Calculations with PBE+D4 in the unnamed plane-wave code, done for one candidate at a time, are used to find which of 12 crystals with the rock-salt structure has a lattice parameter a of 5.27 Å, within 0.06 Å.

For each candidate, the table gives the known mean atomic mass.

| candidate | mean atomic mass (u) |
|---|---|
| ZrN | 52.6 |
| TaC | 96.5 |
| LaN | 76.5 |
| ZrC | 51.6 |
| ZrS | 61.6 |
| LaS | 85.5 |
| PrN | 77.5 |
| VN | 32.5 |
| YSb | 105.3 |
| MgO | 20.2 |
| FeO | 35.9 |
| TaN | 97.5 |

Since earlier results for crystals with the rock-salt structure show a larger lattice parameter a mostly where the mean atomic mass is higher, the candidates are chosen with this in mind.

The first candidate is YSb, with a lattice parameter a of 6.13 Å. The next candidate, ZrS, has a lower mean atomic mass (61.6 u), as the last result was too high. It gives 5.19 Å. The next candidate, LaN, has a higher mean atomic mass (76.5 u), as the last result was too low. It gives 5.27 Å. This is the crystal that was looked for, and the search ends here.